Search for the share of B replaced by Al at which BN (P-6m2) reaches a target density

Runs with rev-vdW-DF2 in VASP determine at which share of B replaced by Al the density of BN (P-6m2) comes to 2.57 g/cm³, within 0.02 g/cm³. The available settings are limited to 0, 33.3, 50, 83.3 and 100 %.

The search starts at 33.3 %, with a result of 2.51 g/cm³. The result lies below the target, and a single run gives no direction. The run at 0 % gives 2.33 g/cm³. By a straight line through the last two runs, the target lies near 44 %. At 50 %, the nearest available setting, the result is 2.56 g/cm³. That is close enough to the target, so the search stops here.

The table below gives every run in order of execution.

| share replaced (%) | density (g/cm³) |
|---|---|
| 33.3 | 2.51 |
| 0 | 2.33 |
| 50 | 2.56 |